At which pressure would the mean nearest-neighbour distance of TaAsO4 (Cmmm) come to 1.9818 Å, within 0.0005 Å? We answered this with LDA runs in SIESTA 5.4.2. The search was limited to the settings for which runs were possible, namely 0, 1.5, 3 and 4.5 GPa.

A first run at 4.5 GPa gave 1.9782 Å. The value was too low. Since pressure usually brings the atoms closer together, the next run used 1.5 GPa, which gave 1.9849 Å.

From a straight line through the last two points, the target lay at about 2.9 GPa. The run at 3 GPa, the nearest setting, gave 1.9815 Å. The value was within the tolerance, which ended the search.